# A target electron affinity among films that contain aluminium

We're looking through 10 films that contain aluminium for an electron affinity of 3.535 eV, with a tolerance of 0.050 eV. The electron affinity of each candidate is calculated with r2SCAN in VASP 6.6.1 as we go.

The table below lists the mean nearest-neighbour distance of each candidate, known from earlier calculations.

| candidate | crystal structure | film | mean nearest-neighbour distance (Å) |
|---|---|---|---|
| Al2GaInSb2P2(010) | Cm | 4.1 Å | 2.402 |
| AlGa2In2P5(11-20) | R3m | 7.9 Å | 2.388 |
| AlSb(110) | zinc blende | 4.4 Å | 2.615 |
| Al2InP3(100) | Imm2 | 7.9 Å | 2.365 |
| AlInTl2Se4(100) | I-42m | 12.0 Å | 2.664 |
| Sc4AlN5(010) | Immm | 8.9 Å | 2.150 |
| AlGaInP3(010) | Cm | 3.9 Å | 2.321 |
| AlInP2(110) | I-42d | 8.0 Å | 2.384 |
| AlGa4As4P(100) | Imm2 | 6.0 Å | 2.402 |
| Al2GaAsP2(010) | Imm2 | 3.9 Å | 2.305 |

Because earlier results for films that contain aluminium show a larger mean nearest-neighbour distance mostly paired with a larger electron affinity, the mean nearest-neighbour distance guides which candidate to try.

Our first calculation is for AlInP2(110), which comes to 3.953 eV.

The result exceeds the target, and the search turns to a smaller mean nearest-neighbour distance. The choice is Al2GaAsP2(010), at 2.305 Å, which yields 3.504 eV.

This is the crystal that meets 3.535 eV, and we stop.